### Selecting one of the crystals of space group Pmma by its transverse speed of sound

With r2SCAN in VASP 6.6.1, 8 crystals of space group Pmma are calculated one at a time until a transverse speed of sound within 0.1 km/s of 2.1 km/s is found. The mean nearest-neighbour distance of each candidate is known from earlier calculations and is listed below.

```
candidate  mean nearest-neighbour distance (Å)
PtW                                      2.741
SiGe                                     2.387
NbPt                                     2.784
TaPt                                     2.789
GeSn                                     2.599
ScTi                                     2.931
OsRe                                     2.694
MgCd                                     3.032
```

Within crystals of space group Pmma, the mean nearest-neighbour distance and the transverse speed of sound have so far tended to move in opposite directions, those with a larger mean nearest-neighbour distance mostly having a lower transverse speed of sound. This informs the selection.

The first candidate is OsRe, and its transverse speed of sound comes out at 3.4 km/s.

Since the value lies above the target, ScTi is chosen for its larger mean nearest-neighbour distance of 2.931 Å. Its result is 3.1 km/s.

Too high. Moving to a larger mean nearest-neighbour distance, the search takes MgCd, whose mean nearest-neighbour distance is 3.032 Å, and obtains 2.1 km/s.

The crystal sought has thus been found, and the search is complete.